The aim is to establish the biaxial strain in the (001) plane for which the in-plane stress of ScAlGaInO6 (Cm) lies within 0.40 GPa of −4.27 GPa. To this end, runs at several settings were made with MACE-MPA-0 in MACE. Only the settings -1.5, -0.75, +0.75 and +1.5 % are accessible to calculation.

Starting at +0.75 %, one obtains 2.10 GPa.
The value obtained so far is too high. Since more stretching needs more tensile stress, the next run is made at −0.75 %, which gives −2.20 GPa.
According to a straight line through the last two points, the target lies at about −1.47 %. Of the available settings, −1.5 % is nearest. It yields −4.47 GPa.
The deviation from the target is within the tolerance, and the search ends here.